**Searching crystals of space group I-4m2 for a target maximum zone-centre phonon frequency without LO shift**

Which of these 10 crystals of space group I-4m2 has a maximum zone-centre phonon frequency without LO shift of 388 cm⁻¹, within 20 cm⁻¹? I calculate the maximum zone-centre phonon frequency without LO shift one candidate at a time, with LDA in CP2K.

The table gives the known mean atomic mass of every candidate.

```
candidate,mean atomic mass (u)
SiGe4,63.72
Al2GaAs2P,50.75
Al2BAs2P,40.93
GeBiSbSe4,102.75
Ga2CuPS2,49.68
GeBiSbS4,75.94
GeBiSbTe4,130.54
YSc2InN4,43.71
Zn5TeSe2S2,67.66
Ga2InSb3,103.26
```

For crystals of space group I-4m2, I know from earlier results that the maximum zone-centre phonon frequency without LO shift is mostly lower when the mean atomic mass is higher. I pick candidates accordingly.

Zn5TeSe2S2 comes first. It gives 313 cm⁻¹. That is below the target. Next is Al2GaAs2P, with a lower mean atomic mass of 50.75 u. Result: 423 cm⁻¹. Too high. Moving to a higher mean atomic mass, the next choice is SiGe4 (63.72 u), which yields 406 cm⁻¹. That is the crystal sought. I needed three runs to find it.